Calculations with PET-OMAD-S+D3(BJ), carried out in UPET, are used to find the strain along [010] under uniaxial stress at which Sc2GeTe3Se (Imm2) has a density of 5.91 g/cm³, to within 0.01 g/cm³. At settings other than -3, -1.5, 0, +1.5 and +3 %, no runs could be done.

At +3 %, the first calculation yields 5.69 g/cm³. It is known that stretching a crystal usually lowers its density. With the current value too low, the search therefore moves to +1.5 %, where the result is 5.76 g/cm³. A straight line fitted through the two latest points meets the target near -1.7 %. The closest setting available, -1.5 %, yields 5.91 g/cm³. Since this value satisfies the tolerance, the search terminates after three runs.